For Mg2Sn2Te3S (Pmmm), the aim is to find the biaxial strain in the (001) plane at which the density comes to 5.12 g/cm³ within 0.02 g/cm³. Calculations with PBEsol, carried out in VASP, settle the matter. At our disposal are runs at the settings 0, +1.5, +3 and +4.5 % and at no others, and it is within this set that the answer has to be found.

The first run, at 0 %, gives 5.44 g/cm³. It is known that stretching a crystal usually lowers its density. With the current value too high, this fixes the side on which the search must continue, and the run with +1.5 % returned 5.34 g/cm³. A linear estimate from the last two results places the target at about +4.8 %, so the next run is made at +4.5 %, the closest setting available, and gives 5.13 g/cm³. That meets the target. The setting sought is +4.5 %, with a result of 5.13 g/cm³, found in three runs.